Question: at which strain along [001] under uniaxial stress does the transverse strain of Li3VO4 (Pnma) reach -0.4 %, within 0.1 %? Calculations with PBEsol in VASP are used to find out. We can set up runs at -3, -1.5, +1.5 and +3 % and at no other setting.

At +3 % the result is -0.7 %. So far the value is too low. Known from physics: a crystal that is stretched in one direction usually shrinks across it. Next run uses -1.5 % and gives 0.4 %. A straight line through the last two runs reaches the target at about +1.8 %. The nearest available setting is +1.5 %, which gives -0.4 %. This meets the target of -0.4 %. Search ends.

In the order they were carried out, the runs were as follows.

| strain (%) | transverse strain (%) |
|---|---|
| 3 | -0.7 |
| -1.5 | 0.4 |
| 1.5 | -0.4 |